The question for this entry: at which biaxial strain in the (0001) plane does the density of ScIn3N4 (P3m1) reach 6.040 g/cm³, within 0.009 g/cm³? We answer it with PBEsol calculations in VASP 6.6.1. Calculations can be done at -1.6, -0.8, 0, +0.8 and +1.6 %, and at no other setting.

At 0 % the result is 6.104 g/cm³. The current result is too high. It helps to recall that stretching a crystal usually lowers its density. Following that, we moved to +1.6 %, with a result of 6.016 g/cm³. Drawing a straight line through the last two points puts the target near +1.16 %. So we go to +0.8 %, which gives 6.059 g/cm³. The search ends without a match. The target of 6.040 g/cm³ lies between the results for +0.8 % and +1.6 %, which are neighbouring settings, but neither result is within the tolerance. The closer one is +0.8 %, with 6.059 g/cm³. A straight line between the two results reaches the target at about +1.15 %.